The question is which biaxial strain in the (100) plane gives SnO (P4/nmm) a volume per atom of 17.636 Å³, within 0.030 Å³. It is answered by calculations with PBE+D3(BJ), carried out in VASP 6.6.1. Calculations are available only at the following settings: -1.6, -0.8, 0, +0.8 and +1.6 %.

Starting at 0 %, the result is 17.486 Å³. The next run uses +1.6 % and gives 17.754 Å³. This choice follows from the value so far being too low, since stretching a crystal usually gives it more volume.

On a straight line through the two latest runs, the target falls at about +0.90 %. At +0.8 %, the nearest setting, the value is 17.623 Å³. The result agrees with the target of 17.636 Å³ within the tolerance, so the search stops here.